For LiRh (WC type) we ask which biaxial strain in the (0001) plane gives a mean nearest-neighbour distance of 2.58 Å within 0.01 Å. The answer comes from a series of PBEsol calculations carried out in GPAW. Our choice is restricted to -3, -2, -1 and 0 %, because these are the only settings at which a run can be done.

Our first calculation is at 0 %. It gives 2.64 Å. At this point the value is too high. Recall that stretching a crystal usually moves its atoms apart. Following this, we move to -2 %, which gives 2.58 Å. This matches the target of 2.58 Å within the tolerance, so the search stops after two runs.